Finding the biaxial strain in its plane that gives GaTe (single layer) a chosen electron affinity

Here is our question. At which biaxial strain in its plane does the electron affinity of GaTe (single layer) reach 2.951 eV, within 0.008 eV? We answer it with PBE0@PBE calculations in GPAW. All structures had been relaxed in advance. That relaxation used PBEsol, a different method. Keep in mind that only a few settings are available. They are -1, -0.5, 0, +0.5 and +1 %.

Our starting point is 0 %. There the calculation gives 2.864 eV. The result is below the target. We do not yet know the direction to move. We try −0.5 % and get 2.827 eV.

The last two runs define a straight line. That line hits the target near +1.18 %. We run at +1 %, the nearest setting, and obtain 2.948 eV. The result is close enough to the target of 2.951 eV. We can stop the search now.